### Finding the strain along [0001] under uniaxial stress that gives NiAs (NiAs type) a chosen basal-plane product of resistivity and mean free path

For NiAs (NiAs type), we look for the strain along [0001] under uniaxial stress that gives a basal-plane product of resistivity and mean free path of 7.93 ×10⁻¹⁶ Ω m² within 0.02 ×10⁻¹⁶ Ω m². The basal-plane product of resistivity and mean free path is calculated with PBEsol, using the unnamed plane-wave code. Only the following settings can be used in a run: -1.5, -0.75, 0, +0.75 and +1.5 %.

Run 1 is at +1.5 % and gives 8.36 ×10⁻¹⁶ Ω m². The result of the first run, made at the edge of the range of settings, was above the target. This leaves settings on one side only. Of these, 0 % is run next, with the result 8.17 ×10⁻¹⁶ Ω m². The linear estimate from the last two runs is about -1.89 %. At -1.5 %, the nearest available setting, the result is 7.93 ×10⁻¹⁶ Ω m². The result meets the target of 7.93 ×10⁻¹⁶ Ω m² within the tolerance. The search stops here.

The runs described in this section appear in the table below, in the order in which they were carried out.

```
strain (%)	basal-plane product of resistivity and mean free path (×10⁻¹⁶ Ω m²)
1.5	8.36
0	8.17
-1.5	7.93
```